The task is to find, among 8 crystals that contain oxygen, one with a maximum zone-centre phonon frequency without LO shift of 202.3 cm⁻¹ within 10.0 cm⁻¹. Candidates are calculated one by one with LAK in VASP. The table lists the known mean atomic mass of every candidate.

| candidate | mean atomic mass (u) |
|---|---|
| BeTeO4 (I-4) | 33.4 |
| Ba2SrPbO (P4/mmm) | 117.1 |
| SnO2 (rutile) | 50.2 |
| HfPbO3 (cubic perovskite) | 86.7 |
| NbAlO4 (P-4m2) | 30.6 |
| TiGeO3 (cubic perovskite) | 33.7 |
| PbTiO3 (cubic perovskite) | 60.6 |
| HfO2 (P4_2/nmc) | 70.2 |

Earlier results for crystals that contain oxygen show that those with a higher mean atomic mass mostly have a lower maximum zone-centre phonon frequency without LO shift. This guides the choice among the candidates. For the first candidate, TiGeO3, the maximum zone-centre phonon frequency without LO shift comes out as 555.9 cm⁻¹. The value is too high. With a higher mean atomic mass of 70.2 u, HfO2 is next and gives 674.8 cm⁻¹. This goes against the rule of thumb: the value for HfO2 lies further from the target. Other factors besides the mean atomic mass play a part. To lower the result, a crystal with a higher mean atomic mass is taken: Ba2SrPbO (117.1 u). Its result is 196.4 cm⁻¹. The result lies within the tolerance, so this crystal is the one sought. The search took three runs.